We look for the shear strain between [100] and [001] at which the mean nearest-neighbour distance of Sr2MnGaO5F (Pmmm) equals 2.042 Å, allowing a tolerance of 0.001 Å. The answer comes from calculations with PBEsol in the unnamed plane-wave code. The runs were limited to 0, +1.5, +3 and +4.5 %, and any answer has to be chosen from among these settings.

At 0 %, the starting point, the result is 2.046 Å.

The search began at one boundary of the settings, where the value proved too high. Moving to the only side left, it tries +1.5 % and finds 2.042 Å.

Since this lies within the tolerance, the search is finished.